Target surface energy search in films that contain indium

Among 11 films that contain indium, we look for a surface energy of 0.45 J/m², to within 0.05 J/m², running PBE in Quantum ESPRESSO 7.5 for one candidate after another.

Earlier calculations give the mean nearest-neighbour distance of each candidate:

\begin{tabular}{lrrr}
\hline
candidate & crystal structure & film & mean nearest-neighbour distance (Å) \\
\hline
In2AgSn(110) & P4/mmm & 9.4 Å & 3.03 \\
GaInP2(11-20) & P3m1 & 4.0 Å & 2.37 \\
In4Au(110) & Ccce & 8.6 Å & 2.83 \\
Sc2InN3(001) & Immm & 19.4 Å & 2.20 \\
Ga4InAs5(11-20) & R3m & 6.2 Å & 2.50 \\
Al2InP3(11-20) & P3m1 & 8.0 Å & 2.38 \\
MnInNi2(110) & Heusler & 6.4 Å & 2.54 \\
ScInO3(11-20) & R3c & 10.9 Å & 2.06 \\
AlInBi2(11-20) & R-3m & 4.3 Å & 2.83 \\
InTe(001) & rock salt & 15.7 Å & 3.11 \\
In2S3(10-11) & R-3c & 8.2 Å & 2.57 \\
\hline
\end{tabular}

Earlier results for films that contain indium show that those with a larger mean nearest-neighbour distance mostly have a lower surface energy. This guides the choice. The first candidate is Sc2InN3(001), and its surface energy comes out as 2.51 J/m². Since the result exceeds the target, In2AgSn(110) follows, with a larger mean nearest-neighbour distance of 3.03 Å, and yields 0.39 J/m². Below target, so the search moves to a smaller mean nearest-neighbour distance: In4Au(110) at 2.83 Å gives 0.45 J/m². The search ends here, after three runs: this crystal meets the target, 0.45 J/m².